### A search among films that contain arsenic for a chosen ionisation energy

The question was which of 11 films that contain arsenic had an ionisation energy of 5.42 eV, within 0.07 eV. The ionisation energy was calculated for one candidate at a time with PBE in CP2K. The structures used here had previously been relaxed with PBEsol.

For each candidate, the band gap from earlier calculations is collected in the table below.

<table>
<tr><th>candidate</th><th>crystal structure</th><th>film</th><th>band gap (eV)</th></tr>
<tr><td>In3As2N(11-20)</td><td>P3m1</td><td>6.0 Å</td><td>0.392</td></tr>
<tr><td>SrCd2As2(10-11)</td><td>P-3m1</td><td>6.8 Å</td><td>0.745</td></tr>
<tr><td>Al5As2P3(110)</td><td>–</td><td>10 Å, As at the surface</td><td>0.845</td></tr>
<tr><td>Ga2InAs2P(100)</td><td>Imm2</td><td>6.1 Å</td><td>0.302</td></tr>
<tr><td>Al2InAs3(11-20)</td><td>P3m1</td><td>4.1 Å</td><td>1.818</td></tr>
<tr><td>Ga2AsN(11-20)</td><td>R3m</td><td>3.6 Å</td><td>2.084</td></tr>
<tr><td>Ca4SbAsO(100)</td><td>I4mm</td><td>9.1 Å</td><td>0.377</td></tr>
<tr><td>InAs(110)</td><td>–</td><td>13 Å, As at the surface</td><td>0.584</td></tr>
<tr><td>SrAs2O6(11-20)</td><td>P-31m</td><td>4.9 Å</td><td>3.061</td></tr>
<tr><td>Al2AsP(11-20)</td><td>P3m1</td><td>11.8 Å</td><td>1.614</td></tr>
<tr><td>InBAs2(11-20)</td><td>P3m1</td><td>7.5 Å</td><td>0.462</td></tr>
</table>

Previous results for films that contain arsenic indicated that the band gap and the ionisation energy mostly rose together, with a larger band gap usually meaning a higher ionisation energy. This informed the selection.

For the first candidate, SrAs2O6(11-20), the calculation gave an ionisation energy of 6.60 eV. This was too high, so a crystal with a smaller band gap was tried next: Ga2AsN(11-20), with a band gap of 2.084 eV. It gave 5.44 eV. This crystal therefore matched the target of 5.42 eV, and the search was complete after two runs.